### Screening films with (11-20) faces for a given electron affinity

Among 13 films with (11-20) faces, we look for one whose electron affinity is 4.944 eV, to within 0.080 eV. Each candidate is calculated separately with PBEsol, using VASP 6.6.1.

Earlier calculations provide the band gap of every candidate, which we collect here.

```
candidate           crystal structure                    film  band gap (eV)
Ga3SbP2(11-20)                   P3m1                   6.0 Å          0.206
ZnSiSbAs(11-20)                   R3m                   8.2 Å          0.283
ZnHg4Se5(11-20)                   R3m                   6.4 Å          0.851
YZnPO(11-20)                     R-3m                   3.8 Å          1.807
LiGaS2(11-20)                       –   8 Å, S at the surface          2.085
Ga2InAs2P(11-20)                 P3m1                   8.1 Å          1.067
AlTlAsP(11-20)                   P3m1                   6.2 Å          0.475
AlGaAsN(11-20)                   P3m1                   7.1 Å          0.514
MgCd2S3(11-20)                   P3m1                   8.2 Å          2.119
Al3In2As3P2(11-20)                R3m                   6.1 Å          0.451
La2MgHfO6(11-20)                    –  11 Å, O at the surface          3.836
Al2AsP(11-20)                     R3m                   5.9 Å          0.261
CaAlInO4(11-20)                   R3m                   6.8 Å          2.125
```

The choice is guided by what earlier results show for films with (11-20) faces. Within this group, a larger band gap mostly comes with a smaller electron affinity. We start the search with LiGaS2(11-20) and obtain 3.992 eV. The result is below the target. We therefore choose a candidate with a smaller band gap, namely Ga2InAs2P(11-20) at 1.067 eV, and obtain 4.016 eV. Since the value is too low, the next candidate should have a smaller band gap. We take Ga3SbP2(11-20), with 0.206 eV, which gives 4.908 eV. With this, the target of 4.944 eV is met, and the search among the crystals ends.